## Finding the biaxial strain in the (111) plane that gives BaZrO3 (cubic perovskite) a target volume per atom

This workflow looks for the biaxial strain in the (111) plane that brings the volume per atom of BaZrO3 (cubic perovskite) to 15.535 Å³, with a tolerance of 0.040 Å³. The calculations use optB88-vdW in CP2K. The set of settings for which runs can be carried out is fixed to -2, -1, 0, +1 and +2 %.

Starting at 0 %, the calculation returns 15.223 Å³. A result that is too low can be corrected with a known relation, namely that stretching a crystal usually gives it more volume. Following it, the search continues at +1 %, which gives 15.425 Å³. A linear estimate from the last two results places the target near +1.5 %. The next run is therefore at +2 %, the closest setting available, and it gives 15.631 Å³. At this point the search stops with no match. The results for +1 % and +2 % enclose the target of 15.535 Å³, but both lie outside the tolerance, and no setting exists between them. The closest result belongs to +2 %, which gives 15.631 Å³. A straight line through the two results meets the target at about +1.5 %.

Each run mentioned above is summarised in the table that follows, in the order it was made.

```
strain (%)  volume per atom (Å³)
0                         15.223
1                         15.425
2                         15.631
```